## Finding the pressure at which Cu3Ir (Cmmm) reaches a given lattice parameter c

Consider Cu3Ir (Cmmm). Calculations with LDA in SIESTA are used to find the pressure at which its lattice parameter c equals 8.2197 Å, to within 0.0080 Å. The setting cannot be varied freely here, because results can be obtained at 0, 4, 8 and 12 GPa and at no other values.

The first run, at 8 GPa, gives 8.2711 Å.

At this stage the value is too high. It is known that pressure usually shortens the lattice parameters, and so the setting 12 GPa should bring the value closer to the target. The run gives 8.2195 Å. The result is within the tolerance of the target, so we stop here, having made two runs.